The task is to find the biaxial strain in the (0001) plane at which the volume per atom of B2PN (R3m) reaches 9.28 Å³, within 0.03 Å³. GFN1-xTB calculations in tblite 0.8.0 provide the answer. We can run calculations only at -2, -1, 0, +1 and +2 %.

At -1 %, the first run yields 8.82 Å³.

The current result is too low, and stretching a crystal usually gives it more volume. The search therefore tries +1 % next and obtains 9.12 Å³.

The linear estimate from the last two runs puts the target near +2.1 %. We run the closest setting, +2 %, and get 9.27 Å³.

The result lies within the tolerance, which ends the search after three runs.